Target: a density of 4.227 g/cm³ for NaFeO2 (C2/m), within 0.005 g/cm³. Parameter: biaxial strain in the (100) plane. Method: PBE in VASP. Calculations are available only at the following settings: -1, -0.5, 0, +0.5 and +1 %.

Run 1 at 0 % gives 4.237 g/cm³.

The current result is too high. Since stretching a crystal usually lowers its density, the next run uses +1 %, on the side this indicates. It gives 4.183 g/cm³.

Since the results at 0 % and +1 % bracket the target, +0.5 % is tried next and yields 4.210 g/cm³.

Settings 0 % and +0.5 % are adjacent among those available, and the target of 4.227 g/cm³ lies between their results. Neither result is within the tolerance. The closest is that of 0 %, at 4.237 g/cm³. Linear interpolation between the two results reaches 4.227 g/cm³ at about +0.19 %.